The task is to pick from 11 crystals that contain copper the one whose longitudinal speed of sound is 6.7 km/s, to within 0.1 km/s. Each candidate in turn is calculated with SevenNet-0, using SevenNet 0.13.0. The volume per atom of every candidate is known from earlier calculations. The table lists them.

| candidate | volume per atom (Å³) |
|---|---|
| NiCu2Sn (P2_1/m) | 13.8 |
| Co2NiCu (P-6m2) | 11.2 |
| Li4CuAgAu2O4 (Fmm2) | 13.1 |
| Fe2Co5Cu3 (P3m1) | 11.3 |
| Rb2CuAuO4 (Amm2) | 21.4 |
| InCuAgRh (Pmmm) | 16.2 |
| Mg2Cu3O5 (R3m) | 11.9 |
| MgCuO3 (R-3) | 10.0 |
| InCuO2 (P6_3/mmc) | 14.2 |
| NiCu2Rh2 (Immm) | 12.8 |
| CuO (wurtzite) | 11.6 |

Among crystals that contain copper, those with a larger volume per atom mostly have a lower longitudinal speed of sound, according to earlier results. The search follows this.

Rb2CuAuO4 is tried first. Its longitudinal speed of sound is 3.1 km/s. Since the value is too low, the next candidate has a smaller volume per atom. That is Co2NiCu, with 11.2 Å³. Its result is 5.9 km/s. That is too low. So we take a crystal with a smaller volume per atom: MgCuO3, at 10.0 Å³. It gives 6.7 km/s. The target was 6.7 km/s, and this crystal meets it. We stop after three runs.